**The band gap of GeBr4 (P2_1/c) as we varied the pressure**

We used Quantum ESPRESSO with rev-vdW-DF2 to work out which pressure gave GeBr4 (P2_1/c) a band gap of 2.548 eV, allowing 0.008 eV either way. Only the settings 0, 1, 2 and 3 GPa are admissible for the calculations.

At 0 GPa, the starting point, the calculation gave 2.642 eV. That first run, at the outermost setting, gave a value that was too high. Nothing lay past it, so we went the other way to 1 GPa, and the result was 2.593 eV. From the last two runs, a linear estimate gave about 1.9 GPa. We could not run exactly there, so we took 2 GPa and got 2.551 eV. So we had hit the target within the tolerance and stopped.